Here I determine, with PBEsol calculations in VASP 6.6.1, the pressure at which CsF (rock salt) has an effective hole mass of 1.545 mₑ within 0.010 mₑ. The available settings are 0, 1, 2 and 3 GPa, and I have no runs between them.

The first run, at 1 GPa, gives 1.696 mₑ. As the value is too high and one run leaves the direction open, my second run is at 2 GPa, with 1.608 mₑ. A linear estimate gives about 2.7 GPa. The nearest setting to that is 3 GPa, where the result is 1.540 mₑ. It meets the target of 1.545 mₑ within the tolerance, so I made no further runs.